Goal: among 13 crystals that contain lithium, one with a density of 8.6 g/cm³, within 0.2 g/cm³. Candidates run one by one with PBEsol in GPAW.

Mean atomic mass is known for all candidates and listed here:

```
candidate            mean atomic mass (u)
LiAg3 (Fm-3m)                        82.6
LiB (P6_3/mmc)                        8.9
LiZnPS4 (I-4)                        33.1
LiZnAg2 (P4/mmm)                     72.0
Li2LuBiS4 (C2/m)                     65.8
LiBiSe2 (R-3m)                       93.5
LiAlS2 (Pmmm)                        24.5
Li8Al3GaRh4 (P-43m)                  38.6
Li2InAs (P4/mmm)                     50.9
Li4FeF7 (F-43m)                      18.0
Li5TaO5 (C2/m)                       26.9
Li3Au (Cu3Au type)                   54.4
Li2GaInTe4 (I-4)                     88.6
```

For crystals that contain lithium, earlier results link a higher mean atomic mass mostly to a higher density, which guides the next choice. LiZnAg2 first: 8.0 g/cm³. The result is too low, so LiAg3 follows, its mean atomic mass higher at 82.6 u. Result 8.5 g/cm³. That meets the target. The search ends with this crystal after two runs.